Which of 14 crystals that contain bismuth has a formation energy of -0.32 eV/atom, within 0.05 eV/atom? The formation energy is calculated for one candidate at a time, with PBE+D3(BJ) in Quantum ESPRESSO.

Below, the mean nearest-neighbour distance of each candidate is given as found in earlier calculations.

\begin{tabular}{lrr}
\hline
candidate & structure & mean nearest-neighbour distance (Å) \\
\hline
Bi2Sb2TeSe4S & Cm & 2.86 \\
AuBiPF & P3m1 & 2.41 \\
BiTeCl & P6\_3mc & 2.99 \\
NaBiCl4 & C2/m & 2.73 \\
AuBiCl4 & C2/m & 2.70 \\
CdBiClO2 & P2\_1/m & 2.26 \\
Bi2TeSe2 & R-3m & 2.95 \\
BiAsTe & P3m1 & 2.90 \\
BiSb & rock salt & 3.15 \\
AuBi2 & fluorite & 3.02 \\
CuBiAsCl & R3m & 2.45 \\
Bi2TeSeS & R3m & 2.95 \\
BiSbS2I2 & Pmc2\_1 & 2.77 \\
Bi4Se3SCl4 & Pm & 2.81 \\
\hline
\end{tabular}

Within crystals that contain bismuth, those with a larger mean nearest-neighbour distance have mostly shown a higher formation energy in earlier results, and this guides the search.

We start with Bi4Se3SCl4, which gives -0.74 eV/atom.

The result lies below the target. The next candidate therefore has a larger mean nearest-neighbour distance: AuBi2, at 3.02 Å, which gives -0.03 eV/atom.

Since the value is too high, we turn to Bi2Sb2TeSe4S, with a smaller mean nearest-neighbour distance of 2.86 Å. The result is -0.31 eV/atom.

This crystal is the one that was looked for, and the search ends here.